The aim is to find the strain along [100] under uniaxial stress at which Sc3InN4 (P2_1/m) has a band gap of 0.766 eV, to within 0.002 eV. I use LDA in VASP. I used structures that had already been relaxed with r2SCAN. I can run calculations only at the following settings: -1.5, -0.75, 0, +0.75 and +1.5 %.

I start at 0 % and obtain 0.736 eV.

The value falls short of the target. With only one run I cannot tell which way to go, so I try +1.5 %, which gives 0.772 eV.

Runs at 0 % and +1.5 % enclose the target, so I go to +0.75 %. It gives 0.767 eV.

That is within the tolerance, so the search ends here.

I estimate by interpolation that exactly 0.766 eV corresponds to about +0.726 %.